Which of 11 crystals that contain antimony has a band gap of 2.7 eV, within 0.1 eV? The band gap is calculated with PBE in GPAW, one candidate at a time.

The table below lists the mean atomic mass of every candidate, known beforehand.

| candidate | structure | mean atomic mass (u) |
|---|---|---|
| Al3GaSb4 | P3m1 | 80 |
| Sc2Sb2Te3Se3 | Pm | 95 |
| Mn2BiSbO6 | Cm | 54 |
| TlSbTe2 | R-3m | 145 |
| NbSb2 | C2/m | 112 |
| Al4SbAs2P | Pmm2 | 51 |
| GeSn3Sb4 | P-3m1 | 114 |
| CsRbSb4S8 | P1 | 69 |
| Sc6BiSb | P-6m2 | 75 |
| RbSb2 | C2/m | 110 |
| Na2NbSbO6 | R3 | 36 |

Earlier results hold a useful trend for crystals that contain antimony. Their band gaps mostly fall as their mean atomic masses rise, so a higher mean atomic mass points to a smaller band gap, and this guides the choice. First comes RbSb2, whose band gap is 0.3 eV. Too low, so we move to a lower mean atomic mass. For Na2NbSbO6, with 36 u, the result is 2.7 eV. Its value matches the target of 2.7 eV within the tolerance, so this is the crystal we were looking for.